**Finding the shear strain between [11-20] and [1-100] that gives Sn2SeS3 (P3m1) a chosen band gap**

The question is which shear strain between [11-20] and [1-100] brings the band gap of Sn2SeS3 (P3m1) to 0.57 eV, within 0.01 eV. Runs with PBE+D3(BJ) in GPAW are used to find it. Only the settings 0, +0.75, +1.5 and +2.25 % are accessible in the calculations.

The initial setting is +2.25 %. It gives 0.46 eV. The first run was made at an extreme setting. Its result was too low. This left only the settings on one side as candidates. The next choice was +0.75 %, which gave 0.57 eV. This value is within the tolerance. The search ends after two runs.